What pressure gives CrAgSeS (R3m) the mean nearest-neighbour distance we want?

The aim is to find the pressure that gives CrAgSeS (R3m) a mean nearest-neighbour distance of 2.439 Å, within 0.003 Å. This is worked out with a series of calculations using PBE in VASP. Only 0, 1.5, 3 and 6 GPa are available as settings for the runs.

The first run, at 0 GPa, gives 2.455 Å. With the current value too high, we can use a simple physical fact. Pressure usually brings the atoms closer together. Following this, the search moves to 1.5 GPa and obtains 2.440 Å. This meets the target of 2.439 Å within the tolerance, so no further runs are needed. In all, the search took two runs.